**MgZnO2 (P3m1): biaxial strain in the (0001) plane needed for a chosen density**

The question is at which biaxial strain in the (0001) plane the density of MgZnO2 (P3m1) comes to 4.228 g/cm³, within 0.005 g/cm³. It is settled by PBEsol calculations run in Quantum ESPRESSO. Runs are possible only at -1.5, -0.75, 0, +0.75 and +1.5 %.

The first run, at 0 %, gives 4.269 g/cm³. Current result too high, and stretching a crystal usually lowers its density, so the search moves to +1.5 %. Result: 4.229 g/cm³. The run at +1.5 % gives 4.229 g/cm³, which meets the target. Total: two runs.